# Adjusting the volume per atom of NbAl3 (I4/mmm) by strain along [001] under uniaxial stress

For NbAl3 (I4/mmm), the task is to locate the strain along [001] under uniaxial stress that gives a volume per atom of 15.77 Å³, with a tolerance of 0.02 Å³. The runs are done with PBEsol in Quantum ESPRESSO 7.5. It is worth keeping in mind that the runs are limited to a fixed set of settings, namely 0, +1.2, +2.4 and +3.6 %.

We start at 0 % and obtain 15.63 Å³.
Our current result is too low. We know from physics that stretching a crystal usually gives it more volume. This points to +2.4 % as the next setting, and the calculation gives 15.91 Å³.
A linear estimate based on the last two runs places the target at roughly +1.2 %. At +1.2 %, the closest setting we can use, the result is 15.77 Å³.
This result is close enough to the target of 15.77 Å³, and the search stops after three runs.